Formation energy among crystals of space group Amm2 that contain tin

The target is a formation energy of -0.4178 eV/atom, within 0.0900 eV/atom. The candidates are 11 crystals of space group Amm2 that contain tin. They are calculated one after the other with PBEsol in VASP. Already known for all candidates is the mean atomic mass, listed here:

```json
[
  {"candidate": "Ta2VMn3Sn2", "mean atomic mass (u)": 101.9},
  {"candidate": "TiSnO3", "mean atomic mass (u)": 42.9},
  {"candidate": "ZnSnPb6Te5Se3", "mean atomic mass (u)": 143.9},
  {"candidate": "SnH5CBr3N2", "mean atomic mass (u)": 33.6},
  {"candidate": "Zr2HfSnO8", "mean atomic mass (u)": 50.6},
  {"candidate": "ReSnO5", "mean atomic mass (u)": 55.0},
  {"candidate": "SnPbSbCl", "mean atomic mass (u)": 120.8},
  {"candidate": "Sc3CdAg2Sn3", "mean atomic mass (u)": 91.0},
  {"candidate": "Y2Re4GeSnC2", "mean atomic mass (u)": 113.8},
  {"candidate": "NiAgPdSn", "mean atomic mass (u)": 97.9},
  {"candidate": "CdCu4HgSn2Te8", "mean atomic mass (u)": 114.1}
]
```

For crystals of space group Amm2 that contain tin, mean atomic mass and formation energy mostly rise together in earlier results. A higher mean atomic mass thus points to a higher formation energy. This rule is limited to crystals of space group Amm2 that contain tin.

1. We start with Zr2HfSnO8, which gives -3.0833 eV/atom.
2. The value falls short. A higher mean atomic mass should help, so ZnSnPb6Te5Se3 (143.9 u) is next. It gives -0.3663 eV/atom.

The result matches the target within the tolerance. The search ends with this crystal after two runs.